Which of 10 crystals that contain scandium has a band gap of 3.823 eV, within 0.100 eV, is examined here with LDA in GPAW, the band gap being calculated for one candidate at a time.

Earlier calculations provide the mean nearest-neighbour distance for each candidate, as summarized below.

```
candidate	mean nearest-neighbour distance (Å)
ScAsO4 (I4_1/amd)	1.7646
ScN (P6_3/mmc)	2.1088
CuScO2 (P6_3/mmc)	1.8719
ScAlCdAg (F-43m)	2.8373
ScAlPd2 (Heusler)	2.7050
YScB4 (Pmmm)	2.0526
MgScAu2 (Heusler)	2.8316
MgScAg2 (Heusler)	2.8424
ScInO3 (P6_3/mmc)	2.0564
ScAuO2 (P6_3/mmc)	2.0475
```

The choice of candidates was guided by earlier results for crystals that contain scandium, according to which those with a larger mean nearest-neighbour distance mostly show a smaller band gap.

1. For ScAlPd2, the first crystal calculated, the band gap comes out as 0.000 eV.
2. This result is too low, so a crystal with a smaller mean nearest-neighbour distance is taken next: ScAsO4, with a mean nearest-neighbour distance of 1.7646 Å. It gives 3.805 eV.

This crystal is therefore the one that was sought, and the search was concluded after two runs.